Tuning the mean nearest-neighbour distance of As (Cmce) by varying the pressure

Search over pressure for As (Cmce), target mean nearest-neighbour distance 2.488 Å within 0.001 Å, using PBE+D3(BJ) in GPAW 26.7.0. Only 0, 0.5, 1 and 2 GPa are available as settings.

Run 1, at 0 GPa, gives 2.493 Å. Because pressure usually brings the atoms closer together and the current value is too high, 0.5 GPa is tried next. It gives 2.491 Å. By a linear estimate the target lies at about 1.25 GPa. Next run at 1 GPa, the nearest setting: 2.488 Å. This lies within tolerance. No further runs are needed.